Choosing among crystals that contain cadmium by band gap

Which of 9 crystals that contain cadmium has a band gap of 1.341 eV, to within 0.090 eV? The band gap is calculated for one candidate at a time, with SCAN in VASP 6.6.1. The geometries come from an earlier relaxation with PBEsol. For every candidate, the mean atomic mass is already known and is given in the following table.

```
candidate,mean atomic mass (u)
Na4ZnCdS4 (I222),39.80
Cd2TeS (P-4m2),96.12
Ga2Cd3Pt3 (Pmm2),132.74
ZnCd2Hg2Se5 (Imm2),108.62
MgZnCd2S4 (P222_1),55.34
CdPd2 (P6_3/mmc),108.42
ZnCdO2 (P3m1),52.45
Al3InCd2O8 (Cm),39.18
Cd5Te4Se (R3m),115.14
```

Previous work on crystals that contain cadmium shows that a higher mean atomic mass mostly comes with a smaller band gap, which gives us a sensible order in which to try the candidates. First, ZnCd2Hg2Se5 is calculated, giving a band gap of 0.228 eV. To bring the value up, we pick a crystal with a lower mean atomic mass: MgZnCd2S4, at 55.34 u. This gives 2.316 eV. Since the value is too high, we try Cd2TeS, whose mean atomic mass is higher at 96.12 u. The result is 0.822 eV. After three runs, the search stops without a match. Judging by the results so far and the rule that guided the search, the crystal we want should have a mean atomic mass between 55.34 u and 96.12 u, but none of the untried candidates falls in that range. The closest result was that of Cd2TeS, at 0.822 eV.